Target: a volume per atom of 21.328 Å³, within 0.500 Å³. Candidates: 9 crystals that contain tin. Each is calculated in turn with PBEsol in the unnamed plane-wave code.

Known mean atomic masses of the candidates:

```
candidate           mean atomic mass (u)
SnP (I4mm)                          74.8
SiGe2Sn (R3m)                       73.0
Ge5Sn3 (R3m)                        89.9
Sn5PbTe6 (C2/m)                    130.5
GeSnSe4 (P-42_1m)                   84.5
Zn4Cd3SnO8 (Cm)                     52.8
SiGe4SnN8 (R3m)                     39.2
NiAu5Sn6 (R-3)                     146.3
ZnCoSn2S4 (P4/mmm)                  61.2
```

Guide for the search: earlier results for crystals that contain tin. In these, the volume per atom is mostly larger where the mean atomic mass is higher.

Sn5PbTe6 is calculated first. It gives 31.445 Å³.

Since the value is too high, SnP follows. Its mean atomic mass of 74.8 u is lower. The calculation gives 21.653 Å³.

Its value meets the target of 21.328 Å³ within the tolerance. The search stops with this crystal.